**Search for the biaxial strain in the (001) plane that gives NiSi (Pnma) a target density**

The question is at which biaxial strain in the (001) plane the density of NiSi (Pnma) reaches 5.772 g/cm³, within 0.009 g/cm³. Calculations with PBE in the unnamed plane-wave code answer it. Calculations can be performed at 0, +1, +2 and +3 % and at no other setting.

The search starts at +3 %. The result is 5.714 g/cm³. The current value is too low. It is known that stretching a crystal usually lowers its density. The next setting is chosen on that basis. The run uses +1 %. It gives 5.828 g/cm³. Drawing a straight line through the last two runs puts the target at about +2.0 %. The run is made at +2 %, as close as possible. It gives 5.766 g/cm³. The condition is fulfilled. No further runs are needed.